At which pressure does the minimum direct gap of Mg2Zn3O5 (R-3m) reach 2.46 eV, within 0.01 eV? Calculations with r2SCAN in VASP 6.6.1 are used to answer this. Before these calculations, all structures were relaxed with PBE. Calculations are available at 0, 3, 6 and 9 GPa and at no other settings.

We begin at 0 GPa, where the calculation yields 2.28 eV. Too low a value from the first run, made at the end of the available range, leaves only one direction open. The next run therefore uses 6 GPa and gives 2.46 eV. This lies within the tolerance of the target, and the search ends after two runs.